This search looked for a crystal among 15 crystals that contain titanium with a density of 6.325 g/cm³, within 0.200 g/cm³. The density was computed one candidate at a time, with PET-OMat-S in UPET.

Before the search began, the mean atomic mass of each candidate was known. It is given below.

| candidate | structure | mean atomic mass (u) |
|---|---|---|
| Ti3CoNi4Si4 | Pm | 46 |
| Ti3TaN4 | P-3m1 | 48 |
| TiTaC2 | R3m | 63 |
| TiSiGe | F222 | 50 |
| Ti3Rh | Cu3Au type | 62 |
| TiTaC | P3m1 | 80 |
| TiNb2MoN4 | P3m1 | 48 |
| La2TiFeO6 | Fm-3m | 48 |
| HfTi3O8 | C222 | 38 |
| TiNiMo2Ge8 | Pm | 73 |
| TiTaCu | P4/nmm | 97 |
| TiTaVSi3 | Imm2 | 61 |
| Ti4ZnPbC2 | P-6m2 | 61 |
| TiAl8Ag3 | C222 | 49 |
| TiNb3Al4Ru8 | R-3m | 78 |

Earlier results for crystals that contain titanium showed that those with a higher mean atomic mass mostly had a higher density, and this was used to guide the choice of candidates. I started with TiAl8Ag3, which gave 4.411 g/cm³. Since the result was below the target, I moved to a higher mean atomic mass and took TiTaC2 (63 u). This gave 7.650 g/cm³. The value was too high. The next candidate therefore had a lower mean atomic mass: TiSiGe, with 50 u, which gave 5.424 g/cm³. Because the result was too low, the search turned to a higher mean atomic mass. TiTaVSi3, with a mean atomic mass of 61 u, gave 6.276 g/cm³. This was the crystal that was being looked for, so the search ended.